Out of 10 films that contain sulfur, one is sought whose minimum direct gap equals 0.63 eV within 0.08 eV. The minimum direct gap is computed candidate by candidate with PBEsol in Quantum ESPRESSO. The table below lists the mean nearest-neighbour distance for each candidate. These values come from earlier calculations.

| candidate | crystal structure | film | mean nearest-neighbour distance (Å) |
|---|---|---|---|
| CdHgTeS(11-20) | P3m1 | 6.6 Å | 2.55 |
| Pb5TeSe2S2(100) | I4mm | 6.5 Å | 2.74 |
| Zn4HgS5(11-20) | R3m | 5.8 Å | 2.29 |
| Os3Se4S2(001) | – | 9 Å, S at the surface | 2.36 |
| La2S2O(010) | Pnma | 8.1 Å | 2.49 |
| HfSO(001) | P2_13 | 5.6 Å | 2.10 |
| HgS(110) | – | 12 Å, S at the surface | 2.49 |
| ZnPbS2(11-20) | R3m | 3.9 Å | 2.36 |
| Pb5Se4S(110) | I4/mmm | 9.1 Å | 2.95 |
| CdZnS2(110) | I-42d | 4.0 Å | 2.30 |

Among films that contain sulfur, a larger mean nearest-neighbour distance mostly goes with a smaller value of the minimum direct gap, according to earlier results. The search uses this relation.

1. For the first candidate, CdHgTeS(11-20), the minimum direct gap is 1.33 eV.
2. The value exceeds the target, so the search moves to a larger mean nearest-neighbour distance. The next candidate, Pb5TeSe2S2(100), has 2.74 Å. It yields 0.67 eV.

With this result the sought crystal is found. The search is complete.